**Adjustment of pressure to set the lattice parameter a of LaAlO3 (R-3c)**

At which pressure does the lattice parameter a of LaAlO3 (R-3c) come to 5.2935 Å, within 0.0030 Å? Runs with SCAN in VASP were made to find out. Only the settings 0, 2, 4 and 8 GPa were available for the runs.

The first run, at 0 GPa, gave 5.3574 Å.

The value so far was too high. Since pressure usually shortens the lattice parameters, the next run used 4 GPa, which gave 5.3234 Å.

From the last two runs, a linear estimate pointed to about 7.5 GPa. At 8 GPa, the nearest setting available, the result was 5.2922 Å.

This was within the tolerance, and the search ended after three runs.

The table below records every run in the order in which it was carried out.

| pressure (GPa) | a (Å) |
|---|---|
| 0 | 5.3574 |
| 4 | 5.3234 |
| 8 | 5.2922 |